Finding the pressure that gives PbTe (rock salt) a chosen band gap

Calculations with PBE in Elk 10.4.9 are used to find the pressure at which PbTe (rock salt) has a band gap of 0.64 eV, to within 0.01 eV. Before these calculations, the structures were relaxed with a different method, PBEsol. At settings other than 0, 0.5, 1, 1.5 and 2 GPa, no runs could be done.

Starting at 2 GPa gives a value of 0.62 eV.

With the first run at the limit of the range and its value too low, only the settings on the far side were left to try. 1.5 GPa came next and gave 0.64 eV. This is within the tolerance, so the search ended after two runs.